We search 11 crystals of space group C2/m for one with an effective electron mass of 1.08 mₑ (to within 0.03 mₑ), calculating candidates one by one with rev-vdW-DF2 in CP2K.

From earlier calculations, the candidates have the following values of band gap.

\begin{tabular}{lr}
\hline
candidate & band gap (eV) \\
\hline
ZrHfO4 & 4.1 \\
Zr4Hf3SnS16 & 0.3 \\
Nb2Sn3S10 & 0.4 \\
Sc2Al2InN5 & 1.2 \\
HfSiGe4N8 & 0.9 \\
SiGe4PbN8 & 0.5 \\
PtSnS4 & 0.6 \\
CaCd2C3N6 & 2.5 \\
B2PN & 0.4 \\
Ca2CdC3N6 & 2.8 \\
GeSn3O4 & 1.7 \\
\hline
\end{tabular}

Among crystals of space group C2/m, a larger band gap has mostly gone with a larger effective electron mass in earlier results. We use this to pick candidates.

The first result, for HfSiGe4N8, is 0.17 mₑ. Since the value falls short, we try ZrHfO4, whose band gap is larger at 4.1 eV. It gives 1.08 mₑ. With this result the crystal meets the target of 1.08 mₑ, and we stop after two runs.